Screening of crystals that contain antimony by volume per atom

Goal: find among 11 crystals that contain antimony one with a volume per atom of 14.876 Å³ within 0.700 Å³. Candidates are calculated one after another using PBE+D3(BJ) in VASP 6.6.1. The table lists the mean atomic mass of all candidates, known beforehand.

```json
[
  {"candidate": "CuSbCl4", "structure": "C2/m", "mean atomic mass (u)": 55},
  {"candidate": "Si3Sb2O9", "structure": "P6_3/m", "mean atomic mass (u)": 34},
  {"candidate": "SbOF", "structure": "Pnma", "mean atomic mass (u)": 52},
  {"candidate": "BiSbSe2Cl2", "structure": "P2_1/m", "mean atomic mass (u)": 93},
  {"candidate": "InB2Sb3", "structure": "P-6m2", "mean atomic mass (u)": 84},
  {"candidate": "In3Sb3Te4SeS4", "structure": "Cm", "mean atomic mass (u)": 95},
  {"candidate": "TaSbF8", "structure": "Cmmm", "mean atomic mass (u)": 45},
  {"candidate": "VSbS4", "structure": "P3m1", "mean atomic mass (u)": 50},
  {"candidate": "BiSb3Te5S", "structure": "Cm", "mean atomic mass (u)": 124},
  {"candidate": "BiSbBr6", "structure": "C2", "mean atomic mass (u)": 101},
  {"candidate": "In2BiSbTe6", "structure": "R3m", "mean atomic mass (u)": 133}
]
```

Known trend for crystals that contain antimony: mean atomic mass and volume per atom mostly rise together. The choice of candidates follows this.

First: CuSbCl4. Result: 24.739 Å³. The result is above the target. Si3Sb2O9 has a lower mean atomic mass (34 u) and is tried next. It gives 13.618 Å³. Drawing a straight line through the last two results gives a mean atomic mass of about 36 u. TaSbF8, at 45 u, is the nearest candidate left. Its result is 14.657 Å³. This is the crystal the search was for. The search ends.